# Determination of the strain along [0001] under uniaxial stress at which Mg2Zn3CdO6 (R3) attains a prescribed minimum direct gap

For Mg2Zn3CdO6 (R3), the strain along [0001] under uniaxial stress is sought at which the minimum direct gap amounts to 1.24 eV, with a tolerance of 0.01 eV. Calculations with PBE in GPAW 26.7.0 serve to find it. Prior to these calculations, the structures had been relaxed with PBEsol. The settings open to calculation are restricted to -1.2, 0, +1.2 and +2.4 %.

At 0 %, the first run yields 1.30 eV.

This exceeds the target, but one run alone does not reveal how the value responds to the setting. A second run at +2.4 % gives 1.24 eV. This is within the tolerance, and the search ends.